Selection of a crystal with a given substitution energy from mercury-doped crystals

A substitution energy of 4.5 eV, within 0.1 eV, is looked for among 12 mercury-doped crystals. Candidates are calculated singly with SevenNet-l3i5 in SevenNet.

Values of distance to the site's neighbours, known for each candidate from previous calculations, are summarised in the following table.

| candidate | crystal structure | defect | mean distance to neighbours (Å) |
|---|---|---|---|
| Al2InN3 | P3m1 | Hg-doped, cell of 36 atoms | 2.27 |
| TiAl6Mo | P4/mmm | Hg-doped, cell of 32 atoms | 2.85 |
| MgSnP2S6 | – | Hg-doped, sheet, cell of 30 atoms | 2.53 |
| Al2Ga2AsN3 | P3m1 | Hg-doped, cell of 32 atoms | 2.24 |
| NaTeHO4 | P2_1/c | Hg-doped, cell of 28 atoms | 2.46 |
| Al2GaAsP2 | P3m1 | Hg-doped, cell of 24 atoms | 2.60 |
| AlGa2In3P6 | C2 | Hg-doped, cell of 36 atoms | 2.55 |
| LiZnN | half-Heusler | Hg-doped, cell of 48 atoms | 2.39 |
| Ga2Se3 | Cc | Hg-doped, cell of 50 atoms | 2.70 |
| Cd2SeS | P3m1 | Hg-doped, −2.4% biaxial strain in the (0001) plane, cell of 36 atoms | 2.65 |
| Nb3Al5 | Pmmm | Hg-doped, cell of 32 atoms | 2.95 |
| AlInAsP | R3m | Hg-doped, cell of 28 atoms | 2.58 |

Among mercury-doped crystals, a larger distance to the site's neighbours has mostly been found together with a lower substitution energy in earlier results. The choice of the next candidate was guided by this.

Hg-doped Cd2SeS is calculated first, and its substitution energy comes out as 0.9 eV.

The value lies below the target, and a candidate with a smaller distance to the site's neighbours is taken: Hg-doped Al2Ga2AsN3 (2.24 Å), which gives 4.5 eV.

The target of 4.5 eV is met within the tolerance, so this crystal is the one that was looked for.